**A search over the biaxial strain in the (0001) plane for the volume per atom of GeSn2Te2Se (P3m1)**

The target is a volume per atom of 27.782 Å³ for GeSn2Te2Se (P3m1), with a tolerance of 0.020 Å³, and the setting to be varied is the biaxial strain in the (0001) plane. The calculations are done with LDA in CP2K. Only the settings -0.5, 0, +0.5 and +1 % are available for the runs.

The initial run is made at 0 % and gives 27.539 Å³.

So far the value is too low. Since stretching a crystal usually gives it more volume, the next setting should lie on the side that corrects this, and +0.5 % was chosen. It gave 27.662 Å³.

The last two runs define a straight line that crosses the target at about +0.99 %. Of the available settings, +1 % is closest, and it yields 27.787 Å³.

The value now agrees with the target of 27.782 Å³ within the tolerance, and the search is complete after three runs.